For LaCo2SiGe (I4mm), the biaxial strain in the (110) plane is to be found at which the density equals 7.124 g/cm³ to within 0.010 g/cm³. The question is answered by calculations with PBE, using GPAW 26.7.0. No settings other than -2.25, -1.5, -0.75 and 0 % were considered in the calculations.

First, a run at 0 % is performed, giving 7.093 g/cm³. The next run used -0.75 %, which gave 7.162 g/cm³. This setting was chosen on the side indicated by physics, since stretching a crystal usually lowers its density and the preceding value was too low. The closest result, 7.093 g/cm³, was obtained with 0 %, but it lies outside the tolerance, as does the result for the other neighbouring setting. Of the two settings, -0.75 % and 0 %, neither reaches 7.124 g/cm³, which lies between their results. Linear interpolation gives about -0.34 %.